The aim is to find which of 12 crystals that contain germanium has an effective hole mass of 2.2 mₑ, within 0.1 mₑ. The effective hole mass is calculated for one candidate at a time with PBE in VASP 6.6.1. The crystal structures had been relaxed with PBEsol before these calculations. The table below lists the band gap of each candidate, taken from earlier calculations.

| candidate | structure | band gap (eV) |
|---|---|---|
| Si3GeO8 | Cmmm | 3.94 |
| GeSeS | Pc | 1.79 |
| Ge2SnN4 | Imma | 0.79 |
| MgZnGe2O6 | R3 | 2.97 |
| Si4GeSn | Imm2 | 0.30 |
| Si3Ge7 | R3m | 0.36 |
| Mg2Ag4SiGeTe8 | C2 | 0.42 |
| HfGeO4 | P-42_1m | 2.50 |
| Mg2SiGeN4 | Pc | 3.47 |
| CsGeCl3 | P2_1/m | 3.75 |
| SiGe2PbO8 | Cmm2 | 0.81 |
| SiGe3O8 | C2 | 3.80 |

For crystals that contain germanium, earlier results indicate that the effective hole mass is mostly larger when the band gap is larger. This rule guided the next choice.

For the first candidate, Ge2SnN4, the result is 0.7 mₑ. The value is under the target. Next is MgZnGe2O6, whose band gap is larger, at 2.97 eV. The result is 2.2 mₑ. With this result the search is complete: this crystal is the one required.